We searched for the biaxial strain in the (100) plane that brought the density of HfTi3N4 (C2/m) to 7.705 g/cm³, within 0.020 g/cm³, using PBEsol calculations performed with VASP. The grid of settings comprised -2.4, -1.2, 0, +1.2 and +2.4 % only.

The search began at 0 %, where the value was 7.946 g/cm³.

The value obtained so far was too high. Since stretching a crystal usually lowers its density, the next run used +2.4 %, which gave 7.710 g/cm³.

With this result inside the tolerance, the search ended.